This search looks for the pressure at which Sn2CO2 (I-4m2) reaches a mean nearest-neighbour distance of 2.059 Å, within 0.001 Å. I ran the calculations with PBEsol in CP2K 2026.2. The available settings are limited to 0, 1.5, 3 and 6 GPa, and I have no runs at any other value.

At 6 GPa, the first result was 2.050 Å.

So far the result is too low. It is known that pressure usually brings the atoms closer together. On that basis I continued with 1.5 GPa, which gave 2.064 Å.

The linear estimate from the two latest runs is 3.1 GPa. Taking the nearest setting, 3 GPa, I obtained 2.059 Å.

The result lies within the tolerance of the target, so no further runs are needed.